Finding a chosen ionisation energy among films with (11-20) faces

Here we look for a crystal among 10 films with (11-20) faces with an ionisation energy of 6.35 eV, within 0.07 eV, calculating the ionisation energy with PBEsol in GPAW 26.7.0 with local orbitals candidate by candidate. Each crystal structure had first been relaxed with r2SCAN, and these calculations build on that.

Earlier calculations already give the band gap for every candidate, as listed here.

| candidate | crystal structure | film | band gap (eV) |
|---|---|---|---|
| SiGe(11-20) | wurtzite | 9.8 Å, H-capped | 1.383 |
| CdS(11-20) | wurtzite | 10.3 Å | 1.701 |
| MgHgSe2(11-20) | R3m | 10.7 Å | 1.117 |
| GeSn2Te2Se(11-20) | P3m1 | 4.3 Å | 0.934 |
| Si2Ge2SnC(11-20) | P3m1 | 3.8 Å | 0.619 |
| Si2GeSnC2(11-20) | P3m1 | 3.5 Å | 0.904 |
| HgCdTe2(11-20) | P3m1 | 6.9 Å | 1.445 |
| Ge5C(11-20) | P3m1 | 3.8 Å | 0.404 |
| Zn2BeS3(11-20) | P3m1 | 3.7 Å | 3.616 |
| Pb3Se2S(11-20) | P-3m1 | 8.5 Å | 1.114 |

Among films with (11-20) faces, a larger band gap has mostly gone with a higher ionisation energy in earlier results. That is a useful guide for picking the next candidate.

First up is SiGe(11-20), with a result of 4.46 eV. That is too low, so the next candidate has a larger band gap: Zn2BeS3(11-20), with 3.616 eV. It gives 6.40 eV. So this is the crystal in question, and the search stops after two runs.